The task: find the biaxial strain in the (0001) plane that gives Ti2Sn (P6_3/mmc) a density of 6.800 g/cm³, within 0.010 g/cm³. We use PBEsol in VASP. Only the settings -1, -0.5, 0, +0.5 and +1 % are available for a run, and the search stays within them.

The search begins at +1 %, which gives 6.603 g/cm³.

So far the value is too low. We know that stretching a crystal usually lowers its density. This points to 0 % as the next setting, and it yields 6.713 g/cm³.

A straight line through the last two runs reaches the target at about -0.79 %. The nearest available setting is -1 %, and it gives 6.825 g/cm³.

Since the results at -1 % and 0 % bracket the target, we try -0.5 %, which lies between them, and obtain 6.769 g/cm³.

No available setting meets the target of 6.800 g/cm³. The neighbouring settings -1 % and -0.5 % bracket it, yet both miss the tolerance. Of the two, -1 % comes closest at 6.825 g/cm³, and a linear interpolation places the target near -0.78 %.